Here is a search problem. For Zr2Hf3O10 (R-3m), at which pressure does the density come to 9.10 g/cm³ within 0.03 g/cm³? The runs use PBEsol in VASP. For this exercise, a calculation can be done at 0, 4, 8, 12 and 16 GPa, but not in between or beyond these values.

At 8 GPa, the first calculation gives 9.38 g/cm³. With the result too high, we use a piece of physics: pressure raises the density. That puts the next setting at 4 GPa, and the calculation gives 9.25 g/cm³. Drawing a straight line through the last two points, we expect the target near -0.6 GPa. We run the closest setting, 0 GPa, and get 9.12 g/cm³. We are within the tolerance now, and the search stops.

Here is the complete list of runs, in the order in which they were done.

| pressure (GPa) | density (g/cm³) |
|---|---|
| 8 | 9.38 |
| 4 | 9.25 |
| 0 | 9.12 |